Using VASP 6.6.1 with PBEsol, we search for the pressure at which the maximum zone-centre phonon frequency without LO shift of NaMgAs (P4/nmm) equals 313.5 cm⁻¹, allowing 0.7 cm⁻¹. Runs can be performed at 0, 0.5, 1 and 2 GPa, but not at any intermediate setting.

A first run at 1 GPa gives 317.5 cm⁻¹. This is too high, and one run does not show which way to go, so we try 0 GPa, which gives 310.2 cm⁻¹. A straight line through the last two runs reaches the target at about 0.45 GPa. The nearest available setting, 0.5 GPa, gives 313.9 cm⁻¹. This is within the tolerance, so the search ends here after three runs.

The table below lists all runs described above, in the order in which they were made.

| pressure (GPa) | max. phonon at Γ, no LO shift (cm⁻¹) |
|---|---|
| 1 | 317.5 |
| 0 | 310.2 |
| 0.5 | 313.9 |